This brief looks for the pressure at which Si3C (P-4m2) has a density of 2.80 g/cm³, to within 0.01 g/cm³. The calculations use PET-OMAD-S and are run with UPET. For reference, the available settings are 0, 3, 6 and 9 GPa, and no others.

At 0 GPa, the first calculation yields 2.74 g/cm³. So far the result is too low, and pressure raises the density. The search therefore continues with 6 GPa, and the value becomes 2.86 g/cm³. A straight line through the last two runs reaches the target at about 3.0 GPa. The nearest available setting is 3 GPa, which gives 2.80 g/cm³. That is close enough to the target of 2.80 g/cm³, and the search stops here.